For BaLiBi (P-62m), the strain along [0001] under uniaxial stress giving a band gap of 0.871 eV within 0.005 eV is located with r2SCAN+D3(BJ) calculations in GPAW. Prior to these calculations, the structures were relaxed with PBE. Computations were restricted to -1, 0, +1 and +2 %.

At +2 %, the first run yields 0.969 eV. With the first run at an end of the range and its value too high, the remaining candidates all lie on one side. 0 % comes next and yields 0.913 eV.

A straight line through the last two runs reaches the target at about −1.5 %. The nearest available setting, −1 %, gives 0.869 eV. This meets the target within tolerance, which ends the search.